### Screening films with (010) faces for a chosen band gap

The target is a band gap of 2.49 eV, within 0.06 eV. The candidates are 16 films with (010) faces. Each is calculated in turn with LDA in Quantum ESPRESSO.

The table gives the mean nearest-neighbour distance for each candidate. These values come from earlier calculations.

```
candidate        crystal structure                     film  mean nearest-neighbour distance (Å)
MnCoSi(010)                   Pnma                    7.1 Å                               2.2760
TiTaWMo(010)                  Cmm2                    6.8 Å                               2.6677
Ta2O5(010)                    Cmmm                   12.9 Å                               1.9185
Ta2NbN3(010)                  Ima2                    4.5 Å                               1.9907
TiMo(010)                     Cmmm                   13.8 Å                               2.6133
ZnCd2Te2S(010)                Imm2                    8.6 Å                               2.5388
Al4InSbAs4(010)               Imm2                    4.1 Å                               2.4296
AlInCu2O4(010)                C2/m                    6.0 Å                               1.8380
TiSi(010)                        –  10 Å, Ti at the surface                               2.6011
ZrTiSi4(010)                  Pmmn                    5.4 Å                               2.4806
Sc2AlIn3N6(010)               C2/m                    9.5 Å                               2.0898
V2O5(010)                     Pmmn                   11.6 Å                               1.6870
ZnAg3(010)                    C2/m                    4.3 Å                               2.6444
SiSe2O6(010)                P2_1/c                    6.5 Å                               1.7533
BaSrCuO3(010)                 Imm2                    8.0 Å                               2.0827
TiSiO4(010)                   Cmmm                    9.4 Å                               1.8044
```

The choice rests on earlier results for films with (010) faces. There, a larger mean nearest-neighbour distance mostly comes with a smaller band gap.

We start with MnCoSi(010). The result is 0.00 eV. The value falls short of the target. We pick a smaller mean nearest-neighbour distance. SiSe2O6(010) has 1.7533 Å and yields 2.48 eV. This crystal fits. The search is complete after two runs.